**Screening crystals of four elements for a wanted value of longitudinal speed of sound**

Here I look among 17 crystals of four elements for one with a longitudinal speed of sound of 3.273 km/s within 0.200 km/s, calculating each candidate in turn with SevenNet-0 in SevenNet 0.13.0. From earlier calculations, the candidates have the following mean nearest-neighbour distances.

```
candidate    structure  mean nearest-neighbour distance (Å)
Zn3CdHgS5          R3m                                2.407
Sr2TaBiO6          R-3                                2.148
GaIn4Sb4As        Imm2                                2.745
Ti4W2CN          P-3m1                                2.275
Zn2Co3Ni3C2       R-3m                                2.027
BaCaPt3O8          R3m                                2.112
Ni7PtSiGe7          Cm                                2.375
Mg2ZnCd3Se6       P2/m                                2.643
Hf6SiSnO16        C2/m                                2.012
Zn4SiSnO8         C2/m                                1.924
TaNbCN            Pmm2                                2.257
MnCoNi5Cu         Pmmm                                2.462
Al2InB3N6         P3m1                                1.674
ZrTiVN3          P-3m1                                2.148
La2VCuS6         Fm-3m                                2.490
TiNbAlC          P-6m2                                2.336
Ba3CdSb2O9       P-3m1                                2.212
```

In earlier results for crystals of four elements, the longitudinal speed of sound is mostly lower when the mean nearest-neighbour distance is larger. This tells me which candidate to try.

My first choice is Ti4W2CN, which gives 5.787 km/s. The result is above the target. Next I try GaIn4Sb4As, whose mean nearest-neighbour distance is larger (2.745 Å), and obtain 3.208 km/s. With this I have found the crystal for the target of 3.273 km/s after two runs.